The volume per atom of ZnCu2GeS4 (I-42m) depends on the strain along [001] under uniaxial stress. The aim is a value of 18.66 Å³, within 0.01 Å³. The runs use r2SCAN in VASP 6.6.1. Calculations are available only at 0, +1, +2 and +3 %.

A first calculation at 0 % yields 18.50 Å³. A result that is too low calls for a change of setting. The change is chosen because stretching a crystal usually gives it more volume. +1 % is taken next. It yields 18.56 Å³. The last two runs define a straight line. It meets the target at about +2.7 %. The next run is at +3 %, the nearest available setting, and gives 18.66 Å³. The target of 18.66 Å³ is met at +3 %, with 18.66 Å³. In total, three runs were needed.